### Matching a target effective electron mass within crystals that contain magnesium

I search 11 crystals that contain magnesium for an effective electron mass of 0.054 mₑ, within 0.005 mₑ, calculating each candidate in turn with LDA in CP2K.

Earlier calculations provide the band gap for all candidates, as follows.

```
candidate     structure  band gap (eV)
MgHgS2              R3m          0.572
Mg2Zn2CdTe5       I-4m2          1.362
Mg5Te4S             R3m          1.611
MgZnCd2S4           R3m          1.374
Mg3GeO4              Cm          2.026
Mg2Cd2Te2SeS       Pmm2          1.006
MgZn2CdSe2S2         Cm          1.435
Mg5HgS6            P3m1          1.232
CaMg5N4              C2          1.139
MgCd2HgSe4        I-42m          0.474
Mg4Te2SeS          Aem2          1.896
```

For crystals that contain magnesium, earlier results link a larger band gap to a larger effective electron mass in most cases. I pick candidates with this in mind.

First I calculate Mg4Te2SeS and get 0.171 mₑ. Above the target. A crystal with a smaller band gap comes next, Mg5HgS6 with 1.232 eV, giving 0.194 mₑ. The result for Mg5HgS6 moved away from the target, against the rule of thumb, so the band gap is not all that counts. I continue the search. A smaller band gap is needed, and MgCd2HgSe4 (0.474 eV) is calculated next, returning 0.051 mₑ. The result lies within the tolerance, so this crystal is the one sought.